Using ABINIT with WC, candidates among 9 crystals that contain beryllium are calculated one by one until one has a band gap of 7.15 eV, within 0.06 eV. Structures used here were first relaxed at the r2SCAN level. For each candidate the table gives the mean atomic mass, which is known beforehand.

| candidate | structure | mean atomic mass (u) |
|---|---|---|
| Zn3Be2TeS4 | R3m | 47.0 |
| CsBe4P3 | P4/mmm | 32.7 |
| BeCdSeS | Pmm2 | 58.1 |
| BeCu2SiSeS3 | Cm | 42.4 |
| Be2GaCuS4 | I-42m | 34.9 |
| CaBe2As2 | P-3m1 | 41.6 |
| Be2InCuS4 | I-42m | 40.6 |
| Be2AlCuS4 | I-42m | 29.6 |
| BeO | P4_2/mnm | 12.5 |

Among crystals that contain beryllium, a higher mean atomic mass mostly goes with a smaller band gap, according to earlier results. The choice follows this.

1. Starting with Be2InCuS4, the band gap comes out at 1.57 eV.
2. The result lies below the target. The next candidate therefore has a lower mean atomic mass: BeO, at 12.5 u, which gives 7.12 eV.

Close enough to 7.15 eV, so this crystal is the answer. Stopped after two runs.